# Finding the strain along [100] under uniaxial stress at which SiO2 (C222_1) reaches a target volume per atom

Task: find the strain along [100] under uniaxial stress that gave SiO2 (C222_1) a volume per atom of 15.64 Å³, to within 0.02 Å³. The calculations were done with PBE in Quantum ESPRESSO. Runs could be carried out only at -0.75, 0, +0.75 and +1.5 %, so the search was restricted to these settings.

A first run was made at -0.75 %. It gave 15.50 Å³. At this stage the value was too low. It is known that stretching a crystal usually gives it more volume. The search therefore continued with 0 %, and the result was 15.65 Å³. The value was within the tolerance of the target, which ended the search.